### The Young's modulus across crystals that contain aluminium and how to locate a target value

We have 14 crystals that contain aluminium and want one with a Young's modulus of 85 GPa, give or take 8 GPa. The Young's modulus is calculated with PBEsol, using the unnamed plane-wave code, for one crystal at a time.

The following table gives the formation energy for each candidate, as obtained in earlier calculations.

| candidate | structure | formation energy (eV/atom) |
|---|---|---|
| Al5Cu | C2/m | -0.025 |
| Al2InAs2P | I-4m2 | -0.376 |
| Al6Sb3As2P | P3m1 | -0.250 |
| TiTaAlRh | P4mm | -0.452 |
| AlGaS3 | R3c | -0.848 |
| Al4Pt | I4/mmm | -0.379 |
| Al3SiC2 | P6_3/mmc | 0.128 |
| Al2Ga2SbAs2P | P2 | -0.300 |
| AlWN2 | P-3m1 | -0.748 |
| Al3NiCu2 | P-3m1 | -0.370 |
| AlCoNiIr | Pmmm | -0.326 |
| Y2ScAlN4 | Cm | -1.591 |
| TaAlCoPt | P4mm | -0.641 |
| Al4CoNi2Cu | Pmmm | -0.543 |

Among crystals that contain aluminium, a higher formation energy has mostly gone with a lower Young's modulus in earlier results. This tells us where to look first. For Al4CoNi2Cu, our first candidate, the calculation gives 195 GPa. To bring the result down, we pick a crystal with a higher formation energy, namely Al6Sb3As2P at -0.250 eV/atom. The calculation gives 86 GPa. This crystal meets the target of 85 GPa within the tolerance, so it is the one we were looking for. The search took two runs.